A value of the biaxial strain in the (001) plane is sought for which LiF (rock salt) has a volume per atom of 8.06 Å³, within 0.02 Å³. The volume per atom is calculated with PBEsol using Quantum ESPRESSO 7.5. Calculations are available only at the settings -1.6, -0.8, 0, +0.8 and +1.6 %.

The first run, at 0 %, gives 7.99 Å³. The current value being too low, the next setting is taken on the side indicated by the fact that stretching a crystal usually gives it more volume. At +0.8 %, 8.07 Å³ is found. The target of 8.06 Å³ is thus reached within the tolerance, and the search ends here. Interpolating between the runs, a value of exactly 8.06 Å³ is expected at about +0.700 %.